### Search over pressure for a wanted density of Ni3Pd (Cmmm)

Which pressure gives Ni3Pd (Cmmm) a density of 10.4 g/cm³ within 0.1 g/cm³? Runs with MEAM in LAMMPS answer this. Of all settings, only 0, 4, 8 and 16 GPa can be used for runs.

At 0 GPa the value is 9.6 g/cm³. Current value: too low. Because pressure raises the density, the search moves to 4 GPa and obtains 9.8 g/cm³.

By a straight line through the last two runs, the target lies at about 16.0 GPa. Run at 16 GPa, the nearest available: 10.4 g/cm³. The search is complete after three runs, as this result lies within tolerance.